Screening crystals of two elements for a specified effective hole mass

Which of 12 crystals of two elements has an effective hole mass of 0.406 mₑ, within 0.020 mₑ? To find out, the effective hole mass was calculated for one candidate after another with PBE in Elk. Before these calculations, the structures were relaxed using a different method, PBEsol. For each of the candidates, the band gap is known from previous calculations. These values are given below.

```
candidate             band gap (eV)
Cs3Bi (Fm-3m)                 0.483
NaI (rock salt)               3.742
MgS (rock salt)               2.815
MgTe (wurtzite)               2.505
Li2Se (antifluorite)          2.954
CaSe (rock salt)              1.968
AlP (zinc blende)             1.590
MgTe (zinc blende)            2.470
Mg3P2 (P-3m1)                 1.198
CaS (rock salt)               2.288
LiI (rock salt)               4.362
CdSe (wurtzite)               0.651
```

Previous results indicate that, for crystals of two elements, those with a larger band gap tend to have a larger effective hole mass as well. I used this to select the candidates. I began with CdSe, which gives 0.196 mₑ. The result falls short of the target, so CaSe was chosen for its larger band gap (1.968 eV). It gives 0.390 mₑ. CaSe meets the target with 0.390 mₑ, so the search ended after two runs.